## Tuning the volume per atom of IrWO4 (Cmmm) by biaxial strain in the (100) plane

We run VASP with r2SCAN at several values of the biaxial strain in the (100) plane until the volume per atom of IrWO4 (Cmmm) lies within 0.020 Å³ of 11.055 Å³. Runs are possible only at -1, -0.5, 0, +0.5 and +1 %, and the search therefore stays within this set.

Starting at 0 %, we find 11.140 Å³.

The current value is too high. Since stretching a crystal usually gives it more volume, the search moves to -1 %, which gives 10.977 Å³.

A linear estimate from the last two runs places the target near -0.52 %. We run at -0.5 %, the closest setting available, and obtain 11.059 Å³.

That meets the tolerance, so no further run is needed.